Search over the pressure for NaBr (rock salt), target volume per atom 22.18 Å³, tolerance 0.20 Å³. Method PBEsol, program VASP. Settings that can be run are limited to 0, 2, 4 and 6 GPa.

Starting at 2 GPa, the result is 23.98 Å³. Current value: too high. Since pressure lowers the volume per atom, the next setting is 4 GPa. Result: 22.68 Å³.

Not yet far enough. Continuing in the same direction to 6 GPa gives 21.66 Å³. Between 4 GPa and 6 GPa there is no further setting, and the target 22.18 Å³ lies between their results without either being within tolerance. Nearest result: 22.68 Å³, from 4 GPa. Estimated crossing by straight line: about 5.0 GPa.